## AlN (wurtzite): uniaxial strain along x required for a target volume per atom

For AlN (wurtzite), the uniaxial strain along x giving a volume per atom of 10.59 Å³ within 0.01 Å³ is sought by calculation (PBE, the unnamed code). Settings that can be run are limited to -2.4, -1.2, -0.6 and 0 %.

Starting at 0 %, the result is 10.65 Å³.

Current value: too high. Since stretching a crystal usually gives it more volume, the next setting is −1.2 %. Result: 10.52 Å³.

Straight-line estimate: −0.55 %. Next run at the nearest available setting, −0.6 %. Result 10.58 Å³.

The target was 10.59 Å³, and this result is within tolerance. Done.

Below is a list of each run from first to last.

| strain (%) | volume per atom (Å³) |
|---|---|
| 0 | 10.65 |
| −1.2 | 10.52 |
| −0.6 | 10.58 |